## Adjusting pressure to reach a given lattice parameter c in Li2TaNbO6 (P4/m)

At which pressure does Li2TaNbO6 (P4/m) have a lattice parameter c of 3.9488 Å, within 0.0020 Å? This is determined with MACE-MPA-0 calculations in MACE. Permitted settings for the runs are 0, 1.5, 3 and 6 GPa. Intermediate values are not available.

The search begins at 0 GPa, with a result of 3.9666 Å. The current value is too high, and pressure usually shortens the lattice parameters. The search therefore moves to 1.5 GPa. The result there is 3.9573 Å.

A straight line through the last two runs reaches the target near 2.9 GPa. The nearest available setting, 3 GPa, gives 3.9484 Å. With this result inside the tolerance, the search ends. It took three runs.

The following table summarizes each run in the sequence in which it was carried out.

```
pressure (GPa)   c (Å)
0               3.9666
1.5             3.9573
3               3.9484
```